Which of 16 crystals of space group R3m that contain arsenic has a density of 4.87 g/cm³, within 0.07 g/cm³? Density is calculated for one candidate at a time with PBEsol in VASP. Known values of mean atomic mass for all candidates:

<table>
<tr><th>candidate</th><th>mean atomic mass (u)</th></tr>
<tr><td>ZnSiAs2</td><td>60.8</td></tr>
<tr><td>AlGa4In3As8</td><td>78.1</td></tr>
<tr><td>Al2BiAs</td><td>84.5</td></tr>
<tr><td>ScB4As5</td><td>46.3</td></tr>
<tr><td>MnAsO3</td><td>35.6</td></tr>
<tr><td>Ga7Sb6As</td><td>92.4</td></tr>
<tr><td>Al2Ga5SbAs6</td><td>69.6</td></tr>
<tr><td>KGeAsO</td><td>50.7</td></tr>
<tr><td>Al2In5Sb2As5</td><td>89.0</td></tr>
<tr><td>ZnCoAsBr</td><td>69.8</td></tr>
<tr><td>Ga4SbAs3</td><td>78.2</td></tr>
<tr><td>Al4In3As4P3</td><td>60.4</td></tr>
<tr><td>Cd2AsI</td><td>106.7</td></tr>
<tr><td>Al2B2Sb2AsP</td><td>53.1</td></tr>
<tr><td>Al3B2As2N3</td><td>29.4</td></tr>
<tr><td>Al4InAs3P2</td><td>50.9</td></tr>
</table>

Earlier results for crystals of space group R3m that contain arsenic show that those with a higher mean atomic mass mostly have a higher density. This guides the choice of candidates.

1. The first candidate is Al4InAs3P2. Its density is 3.70 g/cm³.
2. This is too low, so a crystal with a higher mean atomic mass is next: Ga4SbAs3, with 78.2 u. It gives 5.38 g/cm³.
3. Linear estimate from the last two results: mean atomic mass ≈ 69.9 u. Nearest remaining candidate: ZnCoAsBr (69.8 u), result 5.94 g/cm³.
4. The result for ZnCoAsBr moved away from the target, contrary to the rule of thumb. Mean atomic mass is therefore not the only factor. Since the value is above the target, Al2B2Sb2AsP is chosen for its lower mean atomic mass (53.1 u). Result: 4.41 g/cm³.
5. Fitting a straight line to the last two points gives a mean atomic mass of about 58.1 u. Al4In3As4P3, at 60.4 u, is the nearest match left. It yields 4.18 g/cm³.
6. With Al4In3As4P3, the search moved away from the target, showing that mean atomic mass is not all that counts. Since the value is below the target, Al2Ga5SbAs6 is chosen for its higher mean atomic mass (69.6 u). Result: 4.88 g/cm³.

This is the crystal being searched for, and the search ends.